We screen 12 crystals with the rock-salt structure for a maximum zone-centre phonon frequency without LO shift of 272.8 cm⁻¹, allowing 10.0 cm⁻¹, with sequential MACE-MPA-0 calculations in MACE. For each candidate, the volume per atom is known from earlier calculations, as the following table shows.

| candidate | volume per atom (Å³) |
|---|---|
| ZrN | 12.24 |
| TiGe | 16.97 |
| BaSe | 37.08 |
| YN | 14.85 |
| VC | 8.98 |
| ZnO | 10.18 |
| YAs | 24.94 |
| AlAs | 18.35 |
| NiO | 9.59 |
| GaAs | 18.95 |
| TmP | 21.73 |
| InAs | 23.39 |

The choice of candidates follows a trend seen in earlier results for crystals with the rock-salt structure. In these, a larger volume per atom usually comes with a lower maximum zone-centre phonon frequency without LO shift. For ZnO, the first candidate, the calculation gives 211.4 cm⁻¹. Since the result is too low, the next candidate has a smaller volume per atom. VC (8.98 Å³) gives 467.9 cm⁻¹. This is too high, so we turn to a crystal with a larger volume per atom: NiO, with a volume per atom of 9.59 Å³, gives 272.3 cm⁻¹. This crystal fulfils the criterion, which concludes the search.